Here the task is to pick, out of 12 crystals of space group I4/mmm, one whose volume per atom is 12.3 Å³, within 0.3 Å³. Each candidate is run separately with SevenNet-l3i5 in SevenNet 0.13.0. The mean atomic mass is already known for every candidate, as listed below.

| candidate | mean atomic mass (u) |
|---|---|
| WMo2 | 125 |
| Sc2GaN3 | 34 |
| SrLi2Nb2O7 | 33 |
| NiCu2 | 62 |
| SrCo2As2 | 71 |
| YAl8Cu4 | 43 |
| K2ZnF4 | 31 |
| MoGe2 | 80 |
| Hf2Cu | 140 |
| Zn2CdO3 | 49 |
| Zr5CN4 | 52 |
| SrCd2Ge2 | 92 |

For crystals of space group I4/mmm, earlier results suggest that a higher mean atomic mass usually comes with a larger volume per atom, so the choice follows that trend. A first run on MoGe2 yields 15.4 Å³. To bring the value down, Zr5CN4 is next, as its mean atomic mass is lower (52 u). The result is 12.5 Å³. It falls within the tolerance, so the crystal has been found.